We looked for the shear strain between [001] and [100] that brings the minimum direct gap of TaPb2BiO6 (Amm2) to 1.59 eV, with a tolerance of 0.01 eV, using LDA in the unnamed plane-wave code. The calculations could be done at 0, +1.12, +2.25 and +3.38 % only.

The first run, at +1.12 %, gives 1.61 eV. This is higher than we want, and we need a second point to see which way to go. At +3.38 % we get 1.68 eV.

From a straight line through the last two runs we expect the target at about +0.5 %. The nearest setting is 0 %, giving 1.59 eV. We stopped here, since this result is within the tolerance. In total the search took three runs.